The target is a minimum direct gap of 7.4 eV ± 0.1 eV for BN (wurtzite). The biaxial strain in the (10-10) plane is varied, and each setting is evaluated with LDA in FLEUR. The crystal structures used here had previously been relaxed with PBEsol. The runs are restricted to the settings -3.6, -2.4, -1.2 and 0 %.

The search was started at 0 %, where a value of 8.2 eV was obtained.
The first run was made at the extreme end of the available settings, and its result was too high. Only settings on one side therefore remain, and −1.2 % was taken next. It gave 8.1 eV.
The step was too small. A run further along, at −3.6 %, resulted in 7.5 eV.
The target of 7.4 eV is thereby met within the tolerance, and the search was stopped.